## Selecting a crystal by minimum optical phonon frequency from crystals of space group Pmm2

Which of 9 crystals of space group Pmm2 has a minimum optical phonon frequency of 84.75 cm⁻¹, within 2.00 cm⁻¹? We calculate the minimum optical phonon frequency for one candidate at a time with PBE in Quantum ESPRESSO.

The following table lists the bulk modulus for each candidate, taken from earlier calculations.

```
candidate	bulk modulus (GPa)
AlGaSbP	59.74
MgZn3Se4	53.85
WMoSiC	248.86
MgMnSeS	52.32
CaTi2PbO6	71.74
Al3BAs2P2	84.49
Cd4PTe2Br	26.13
Zn2Cd2TeSe3	47.14
ZnCdSeS	55.47
```

Among crystals of space group Pmm2, a higher bulk modulus mostly goes with a higher minimum optical phonon frequency, according to earlier results. The search uses this to choose among the candidates.

The first candidate is ZnCdSeS, with a minimum optical phonon frequency of 59.79 cm⁻¹.

The result lies below the target. We move to a higher bulk modulus and take Al3BAs2P2 (84.49 GPa), which yields 83.87 cm⁻¹.

This crystal is the one the search looks for, so the search ends here.